At which biaxial strain in the (0001) plane does the volume per atom of ZrTi2WC4 (R-3m) reach 10.44 Å³, within 0.04 Å³? This is answered with PBEsol calculations in VASP 6.6.1. The accessible settings are limited to -3, -1.5, 0, +1.5 and +3 %, and no intermediate values can be run.

At -3 %, the first run gives 10.24 Å³. At this stage the value is too low. Given that stretching a crystal usually gives it more volume, -1.5 % is the setting to try next, and it gives 10.45 Å³.

Here the result falls within the tolerance, which concludes the search. By interpolation, the setting for exactly 10.44 Å³ is about -1.57 %.